**Which share of Al replaced by Sc puts the mean nearest-neighbour distance of AlN (P4_2/mnm) where I want it**

I want to find the share of Al replaced by Sc at which the mean nearest-neighbour distance of AlN (P4_2/mnm) reaches 1.9066 Å, within 0.0100 Å, using PBEsol calculations in the unnamed code. The settings open to me are 0, 25, 50, 75 and 100 %, and nothing else.

The first run, at 0 %, gives 1.8671 Å. My starting point was already at the end of the range, and the result there was too low. That leaves only one direction to go, so the next run was 50 %, which gave 1.9387 Å.

By a straight line through the last two results, the target lies at about 28 %. I ran the nearest setting, 25 %, and got 1.9000 Å. That matches 1.9066 Å within tolerance. Done.

All runs from this entry, in the order I carried them out, are in the table below.

| share replaced (%) | mean nearest-neighbour distance (Å) |
|---|---|
| 0 | 1.8671 |
| 50 | 1.9387 |
| 25 | 1.9000 |